# Screening crystals that contain gallium for a specified band gap

Which of 14 crystals that contain gallium has a band gap of 1.716 eV, within 0.090 eV? The band gap is calculated with HSEsol in VASP, one candidate at a time. All calculations used structures relaxed earlier with r2SCAN. The following table gives the known mean atomic mass of each candidate.

| candidate | structure | mean atomic mass (u) |
|---|---|---|
| GaN | rock salt | 41.87 |
| GaRu | CsCl type | 85.40 |
| Ga2PN | P3m1 | 46.11 |
| GaIn2B3Sb6 | P3m1 | 88.53 |
| Ga2In4As3P3 | P3m1 | 76.37 |
| AlGa4P5 | R3m | 46.07 |
| GaCuS2 | R-3m | 49.35 |
| ScGa2InN4 | P4mm | 44.41 |
| Ga2Se3 | Cc | 75.27 |
| GaIn2N3 | P3m1 | 56.90 |
| GaCuS2 | P-4m2 | 49.35 |
| GaCuO2 | R-3m | 41.32 |
| Al2Ga3InAs6 | P3m1 | 68.96 |
| AlGa2In3Sb6 | Cm | 103.45 |

For crystals that contain gallium, earlier results link a higher mean atomic mass to a smaller band gap in most cases. The choice follows this rule. The search starts with GaIn2B3Sb6, which gives 0.000 eV. The value falls short of the target, so the next candidate has a lower mean atomic mass. Ga2PN, at 46.11 u, gives 0.000 eV. The value lies below the target, so GaN is chosen for its lower mean atomic mass, 41.87 u. It yields 1.762 eV. The result is within the tolerance. This crystal is the one sought, found after three runs.